Searching crystals that contain oxygen for a target volume per atom

The goal is a volume per atom of 13.42 Å³, within 0.30 Å³, among 15 crystals that contain oxygen. Each candidate is calculated in turn, using SevenNet-0+D3(BJ) in SevenNet 0.13.0.

The candidates and their known mean atomic masses are as follows.

```
candidate           mean atomic mass (u)
Ba4CaO5 (I4/mmm)                      67
GeSnO4 (I4_1/a)                       43
LaYAlGaO6 (R3)                        42
KScZr2O6 (Amm2)                       36
Ba2HfPbO6 (P4/mmm)                    76
CaTaSbO6 (F-43m)                      49
La2AlGaO6 (R-3)                       47
MgZnCo4O8 (F-43m)                     32
CaHfO2F2 (R3m)                        48
LuVO4 (I4_1/amd)                      48
AlGaWO6 (P-42_1m)                     42
Ce3ZrO8 (P4/mmm)                      53
Y4P2O3 (P-6m2)                        52
Mg2GeSnO6 (R3)                        34
KBrO3 (R3m)                           33
```

Earlier results for crystals that contain oxygen show that those with a higher mean atomic mass mostly have a larger volume per atom. This guides the choice of candidates.

A first run on Mg2GeSnO6 yields 10.65 Å³.

Too low. Moving to a higher mean atomic mass, we try GeSnO4 (43 u) and get 10.64 Å³.

The result of GeSnO4 moved away from the target, against the rule of thumb, so mean atomic mass is not all that counts. The search continues. Since the result falls short, the next pick has a higher mean atomic mass: Y4P2O3 at 52 u, yielding 18.46 Å³.

A linear estimate based on the last two results gives a mean atomic mass of about 46 u. Of the remaining crystals, La2AlGaO6 is closest at 47 u, and its result is 11.40 Å³.

Since the result falls short, the next pick has a higher mean atomic mass: CaTaSbO6 at 49 u, yielding 13.49 Å³.

The search is therefore over: this crystal meets 13.42 Å³.